**Selection by bulk modulus within a set of crystals of four elements**

We look for a crystal among 9 crystals of four elements whose bulk modulus is 179 GPa, to within 5 GPa. Each candidate is calculated in turn, using PBEsol in VASP 6.6.1.

The candidates and their formation energies, known from earlier calculations, are shown in the table below.

| candidate | formation energy (eV/atom) |
|---|---|
| Ba2CaWO6 (I4/m) | -2.93 |
| Tl2BiSbS4 (C2/m) | -0.38 |
| Al2B3As2P3 (Imm2) | -0.14 |
| MgCdGe2As4 (I-4) | -0.14 |
| K2NbBiO6 (Fm-3m) | -1.91 |
| Rb2TaNbO6 (Fm-3m) | -2.63 |
| Ca3Ag3As2P (P-62m) | -0.81 |
| AlGaHgO4 (R3m) | -1.73 |
| TaNbIn2O8 (P2) | -2.40 |

Within crystals of four elements, the formation energies and bulk moduli from earlier results mostly move in opposite directions. A higher formation energy thus points to a lower bulk modulus. This guides which candidate is tried next.

The calculation for MgCdGe2As4 comes first. It yields 59 GPa. The target is higher than this result. A candidate with a lower formation energy is therefore chosen. Rb2TaNbO6, at -2.63 eV/atom, gives 194 GPa. From a linear estimate through the last two points, the target lies at a formation energy of about -2.35 eV/atom. TaNbIn2O8, at -2.40 eV/atom, comes closest and returns 178 GPa. The tolerance is met by this crystal. The search took three runs in total.